The film height of WSeS (single layer) was calculated with SevenNet at the SevenNet-0 level for several values of the biaxial strain in its plane, until a value of 3.217 Å was reached within 0.004 Å. The search is limited to the values -2, -1, 0, +1 and +2 %, at which calculations can be performed.

A value of 3.281 Å resulted from the initial run at -1 %.

The first result is above the target, so a second point at +1 % was calculated to find the direction of change. A value of 3.237 Å was obtained.

A linear estimate based on the last two results places the target near +1.9 %. The closest available setting is +2 %, at which 3.215 Å was obtained.

With this value, the target is reproduced within the tolerance, and the search was terminated.